The question was at which share of As replaced by P the volume per atom of Al4GaAs5 (I-4) reached 22.2 Å³, within 0.1 Å³. We answered it with SevenNet-l3i5+D3(BJ) calculations in SevenNet 0.13.0. The answer had to come from runs at 0, 20, 60, 80 and 100 %. Those were the only settings allowed.

The search began at 0 %, which gave 22.9 Å³.

The first run sat at the edge of the available settings, and its value came out too high. That left one side to search. 60 % came next and gave 21.1 Å³.

From the last two runs, a straight line gave about 23 %. We took 20 %, the closest available. It gave 22.2 Å³.

This lay within the tolerance of the target, so we stopped.